### Selecting among crystals that contain silver a crystal with a chosen density

This section shows how to search a set of 9 crystals that contain silver for a density of 11.9 g/cm³, within 0.2 g/cm³. The density of each candidate is calculated in turn with rev-vdW-DF2 in Quantum ESPRESSO. We already know the mean atomic mass of all candidates. It is listed below.

| candidate | mean atomic mass (u) |
|---|---|
| Ag2PbAsI (P3m1) | 125 |
| TaNbAg2 (P4/mmm) | 122 |
| NaAgCl2 (P4/mmm) | 50 |
| NbAg3P2Cl2 (Fmm2) | 69 |
| AgAuB2C2 (P-3m1) | 58 |
| AgBiP2Se6 (R-3) | 85 |
| AgCSN (P2_1/m) | 41 |
| AgPO3 (R3m) | 37 |
| Cu2Ag5Sn5 (P3m1) | 105 |

Earlier results for crystals that contain silver show that those with a higher mean atomic mass mostly have a higher density. We use this trend to guide our choice. The first candidate is AgBiP2Se6, with a calculated density of 5.5 g/cm³. This is too low, so we next choose a crystal with a higher mean atomic mass: TaNbAg2, whose mean atomic mass is 122 u. It gives 11.8 g/cm³. Since the value lies within the tolerance, this is the crystal we set out to find. In total the search required two runs.